The question was which of 10 films with (001) faces that contain selenium had an electron affinity of 4.6 eV, within 0.1 eV. The electron affinity was calculated for one candidate at a time with PBE in GPAW 26.7.0. Values of mean nearest-neighbour distance from earlier calculations were available for all candidates and are given below.

```
candidate      crystal structure                    film  mean nearest-neighbour distance (Å)
Bi2Se3(001)                 Pnma                  22.9 Å                               2.7696
BaSe(001)              rock salt                   6.7 Å                               3.2184
CsBSe3(001)               P2_1/c                   6.1 Å                               2.3262
Na3PSe4(001)             P-42_1c                  11.2 Å                               2.5212
Ge5Se2O8(001)                  –  9 Å, Se at the surface                               1.8355
KNaSe(001)                  Pnma                   8.8 Å                               2.9663
CaSe(001)              rock salt                  14.9 Å                               2.9499
Ti3Se2O4(001)                  –  7 Å, Se at the surface                               2.0471
Si5Se2O8(001)                  –  9 Å, Se at the surface                               1.6967
PbSe(001)              rock salt                  15.5 Å                               2.9720
```

Earlier results for films with (001) faces that contain selenium showed that those with a larger mean nearest-neighbour distance mostly had a smaller electron affinity, and this guided the choice of candidates. BaSe(001) was calculated first. Its electron affinity was 2.1 eV. The result was too low, so a crystal with a smaller mean nearest-neighbour distance was taken next: Ti3Se2O4(001), whose mean nearest-neighbour distance is 2.0471 Å. It gave 5.4 eV. A linear estimate from the last two results placed the target near a mean nearest-neighbour distance of 2.3311 Å. The closest candidate left was CsBSe3(001), with 2.3262 Å, which gave 2.9 eV. The search stopped at this point. Its guiding rule, applied to the results obtained so far, pointed to a mean nearest-neighbour distance between 2.0471 Å and 2.3262 Å. No untried candidate had a mean nearest-neighbour distance in that interval. The nearest value found was 5.4 eV, for Ti3Se2O4(001).